Finding the share of Zn replaced by Cu that gives Zn4SiSn3P8 (C2) a chosen lattice parameter a

For Zn4SiSn3P8 (C2), we look for the share of Zn replaced by Cu at which the lattice parameter a equals 7.78 Å within 0.01 Å. Each run uses r2SCAN in VASP. The setting must come from the list 0, 25, 50, 75 and 100 %, as these are the only values at which a run is possible.

A first calculation at 100 % returns 7.69 Å.

The search begins at one end of the available settings. The result lies below the target, which points the search inward. The run with 50 % follows and gives 7.78 Å.

The value falls within the tolerance, which concludes the search.